Al2GaIn3Sb6 (P-4m2): the maximum zone-centre phonon frequency without LO shift as a function of the biaxial strain in the (001) plane

The aim is to find the biaxial strain in the (001) plane at which Al2GaIn3Sb6 (P-4m2) has a maximum zone-centre phonon frequency without LO shift of 303 cm⁻¹, to within 1 cm⁻¹. Each run uses PBEsol in VASP 6.6.1. The accessible settings are limited to -2, -1, 0, +1 and +2 %.

A first calculation at 0 % yields 314 cm⁻¹.
The value is above the target, but the direction of change is not yet known. At +1 %, a second run gives 308 cm⁻¹.
By a linear estimate from the two most recent runs, the target lies at about +1.8 %. At +2 %, the nearest available setting, the result is 303 cm⁻¹.
The target was 303 cm⁻¹. This result is within the tolerance, so no further run is needed.